**How the strain along [010] under uniaxial stress changes the volume per atom of ZnCd3Se2S2 (Pm)**

Our task concerns ZnCd3Se2S2 (Pm). We look for the strain along [010] under uniaxial stress at which its volume per atom is 26.36 Å³, within 0.01 Å³. The calculations use PBE and run in VASP. Keep in mind that only a few settings are available. They are -1.5, -0.75, 0, +0.75 and +1.5 %.

Let us start with 0 %. The result is 26.29 Å³. The current value is too low. Here the physics helps, since stretching a crystal usually gives it more volume. The next setting is therefore +1.5 %. It gives 26.42 Å³. Draw a straight line through the last two runs. It reaches the target at about +0.81 %. The nearest available setting is +0.75 %, which gives 26.36 Å³. That is what we wanted. The target of 26.36 Å³ is reached within the tolerance, and the search ends after three runs.